## Biaxial strain in the (001) plane as a handle on the Fermi velocity of HfTiCN (P4/mmm)

Here's the question: at which biaxial strain in the (001) plane does the Fermi velocity of HfTiCN (P4/mmm) reach 6.90 ×10⁵ m/s, to within 0.01 ×10⁵ m/s? We answer it with LDA calculations in VASP. Before guessing, remember that the setting can only be 0, +0.5, +1 and +1.5 %, because those are the runs we are able to do.

Our first run is at +1.5 %, and it returns 6.79 ×10⁵ m/s. Because the first run used an extreme setting and undershot, every remaining candidate lies on the same side. Next up is +1 %, and it comes out at 6.85 ×10⁵ m/s. If the change were linear, the target would be at about +0.58 %. Nearest to that is +0.5 %, and the run there gives 6.91 ×10⁵ m/s. Here the result is inside the tolerance, and the search is done after three runs.